The strain along [001] under uniaxial stress required for Si8GeC7 (Pm) to have a mean nearest-neighbour distance of 1.917 Å, within a tolerance of 0.002 Å, is found through a series of PET-OMAD-S calculations in UPET. Runs can be carried out at -2.4, -1.2, 0, +1.2 and +2.4 %, and at no other setting.

The search begins at 0 %, where the result is 1.908 Å. Physical reasoning fixes the next step. The present value is too low, and stretching a crystal usually moves its atoms apart, so the search continues with +2.4 %, giving 1.921 Å.

Following a straight line through the two latest results leads to about +1.7 %. The nearest setting, +1.2 %, produces 1.916 Å. This satisfies the tolerance, which concludes the search.

The runs described above are listed below in the order in which they were performed.

| strain (%) | mean nearest-neighbour distance (Å) |
|---|---|
| 0 | 1.908 |
| 2.4 | 1.921 |
| 1.2 | 1.916 |